The biaxial strain in the (111) plane is sought at which the density of AlN (rock salt) reaches 3.949 g/cm³, within 0.020 g/cm³. This is answered by calculations with MACE-MPA-0 in MACE. Available settings: -2, -1, 0, +1 and +2 %. No other settings can be run.

A first run at 0 % gives 4.109 g/cm³. The present value is too high. The side to search is set by a known relation: stretching a crystal usually lowers its density. Accordingly +2 % is used. It yields 3.963 g/cm³. With this, the tolerance is met after two runs. No further runs are made.